I looked among 15 films with (001) faces for an electron affinity of 6.601 eV, within 0.200 eV. The electron affinity was calculated for one candidate after another, with PBEsol in the unnamed code.

The following table shows, for every candidate, the mean nearest-neighbour distance known from earlier calculations.

| candidate | crystal structure | film | mean nearest-neighbour distance (Å) |
|---|---|---|---|
| Rh4SbAs3Te4(001) | – | 12 Å, Sb at the surface | 2.4936 |
| GaBiO3(001) | Pcca | 5.0 Å | 2.0310 |
| NaMgAs(001) | P4/nmm | 14.2 Å | 2.8228 |
| HfTiO4(001) | P-42_1m | 18.5 Å | 1.9104 |
| CuWO4(001) | P2/c | 10.0 Å | 1.8336 |
| TiO2(001) | I4_1/amd | 11.9 Å | 1.9263 |
| ZnSb(001) | Pbca | 8.1 Å | 2.5820 |
| Sr5TeSe4(001) | I4/m | 6.3 Å | 3.0626 |
| RuP4(001) | P-1 | 11.6 Å | 2.2139 |
| Sn2PbTe3(001) | – | 10 Å, Sn at the surface | 3.0859 |
| Rh4BiAs3Te4(001) | – | 12 Å, Bi at the surface | 2.4998 |
| LaAs2(001) | P2_1/c | 20.3 Å | 2.6625 |
| ThS2(001) | Pnma | 12.8 Å | 2.7606 |
| Ba2CuP2O8(001) | – | 13 Å, O at the surface | 1.7361 |
| NbNiO4(001) | P2/c | 9.9 Å | 1.8554 |

I relied on a trend seen in earlier results for films with (001) faces: where the mean nearest-neighbour distance is larger, the electron affinity mostly falls.

My first calculation was for NaMgAs(001). The result is 1.970 eV.

Since the result is too low, the next candidate has a smaller mean nearest-neighbour distance. I chose CuWO4(001) (1.8336 Å), which gives 7.077 eV.

The linear estimate from the last two results is a mean nearest-neighbour distance of about 1.9258 Å. Among the remaining crystals, TiO2(001) with 1.9263 Å is nearest, and its result is 4.799 eV.

A straight line through the last two results puts the target at a mean nearest-neighbour distance of about 1.8530 Å. Of the remaining candidates, NbNiO4(001) comes nearest, at 1.8554 Å. It gives 6.705 eV.

This crystal is the one I was looking for.